Our question concerns ZnCdSn4O10 (Amm2): what biaxial strain in the (010) plane brings its in-plane stress to −5.3 GPa, give or take 0.5 GPa? To find out, we run r2SCAN calculations in VASP. Keep in mind that runs are available only at -2, -1, +1 and +2 %, so the answer has to be one of these values.

The first calculation, at +2 %, yields 4.7 GPa. Our current result is too high, and we know that more stretching needs more tensile stress. This tells us which side of the range to search, and the next run, with −1 %, gives −2.6 GPa. The linear estimate based on the last two runs is about −2.1 %. Since −2 % is the nearest setting we have, we run there and find −5.3 GPa. That is close enough to the target of −5.3 GPa, and the search stops after three runs.